Which pressure gives Mg (hcp) the volume per atom we want

Take Mg (hcp). Which pressure gives it a volume per atom of 20.04 Å³, to within 0.20 Å³? We'll find out by running r2SCAN in the unnamed code. Runs are possible at 0, 2, 4, 6 and 8 GPa. That's the full list.

At 4 GPa, the result is 20.71 Å³. That's our starting point. Right now we are too high. Here is the physics: pressure lowers the volume per atom. That points to 8 GPa. The result is 19.40 Å³. A linear estimate from the last two runs says about 6.0 GPa. Closest available is 6 GPa. It gives 20.00 Å³. That is inside the tolerance. We end the search after three runs.